### Selecting one of the crystals that contain indium by volume per atom

Among 14 crystals that contain indium, one is sought whose volume per atom equals 15.81 Å³ to within 0.70 Å³. Calculations with PBEsol in VASP are made for a single candidate at a time.

For each candidate, the mean atomic mass is available in advance, as follows.

```
candidate      structure  mean atomic mass (u)
In2AuSn2            Aea2                   133
Al5InSb6            P31m                    82
In2CoNiBi2           R3m                   128
GaIn2FeTe6         P-6m2                   112
ScGa2In3N6            C2                    51
AlIn2N3               Cc                    50
In2AsP               R3m                    84
InNi              P6/mmm                    87
YScIn2N4              Pm                    52
Al2In2Bi2AsP        Cmm2                   101
Al3InN4               Cm                    31
InPbI3              Cmcm                   141
Al5Ga3In2Sb10         Pm                    90
InBAsN              Pmm2                    54
```

The choice is guided by earlier results for crystals that contain indium, in which a higher mean atomic mass usually accompanies a larger volume per atom.

Starting with Al2In2Bi2AsP gives a volume per atom of 28.98 Å³. This is too high, so a crystal with a lower mean atomic mass comes next: AlIn2N3, whose mean atomic mass is 50 u. It gives 13.59 Å³. Linear estimate from the last two results: mean atomic mass about 57 u. Closest remaining candidate: InBAsN, at 54 u. Result: 15.74 Å³. That matches the target of 15.81 Å³ to within tolerance, so this crystal is the one sought, found after three runs.